The density of Zn2CdHgS4 (P3m1) as a function of share of Zn replaced by Be

For Zn2CdHgS4 (P3m1), we seek the share of Zn replaced by Be at which the density equals 5.20 g/cm³ within 0.01 g/cm³, using PET-OMat-S+D3(BJ) calculations in UPET. For reference, the available settings are 0, 33.3, 50, 83.3 and 100 %, and no others.

At 33.3 %, the first calculation yields 5.22 g/cm³.

Since the result is too high and the direction is not yet known, the next run is at 50 %. It yields 5.17 g/cm³.

Neither 33.3 % nor 50 % gives a result within the tolerance, although the target of 5.20 g/cm³ lies between them and they are neighbours. The closer of the two is 33.3 %, at 5.22 g/cm³. Linear interpolation puts the target at about 40 %.